Search over pressure for ScGaO3 (R3c). Target minimum direct gap: 4.266 eV within 0.030 eV. Each run is a PBE calculation in ABINIT. Calculations can be done for 0, 2.5, 5, 7.5 and 10 GPa and for no other settings.

Starting point: 0 GPa. Result: 3.690 eV. An extreme setting was used for the first run. The value it gave was too low. The search can only move one way from there. 2.5 GPa came next. It gave 3.846 eV. A straight line through the last two runs reaches the target at about 9.2 GPa. The nearest available setting is 10 GPa. It gives 4.271 eV. Done. 10 GPa, with 4.271 eV. Total: three runs.